The aim of this series is to determine at which pressure the density of GaIn3Pt2 (P-4m2) reaches 11.214 g/cm³, within 0.020 g/cm³. Calculations with PBEsol in VASP are used to answer this. The runs are restricted to 0, 1.5, 3 and 4.5 GPa, and no other settings are available.

The initial run was made at 0 GPa and produced 10.813 g/cm³. Because pressure raises the density, a value that is too low indicates which side of the range to pursue. The run at 3 GPa was chosen on that basis and yields 11.089 g/cm³. On a straight-line estimate through the last two results, the target lies at about 4.4 GPa. The next run was therefore made at 4.5 GPa, the nearest possible setting, and gave 11.218 g/cm³. The tolerance is met, and the search is accordingly closed.

For reference, all runs reported so far are summarised in the table below, in order of execution.

| pressure (GPa) | density (g/cm³) |
|---|---|
| 0 | 10.813 |
| 3 | 11.089 |
| 4.5 | 11.218 |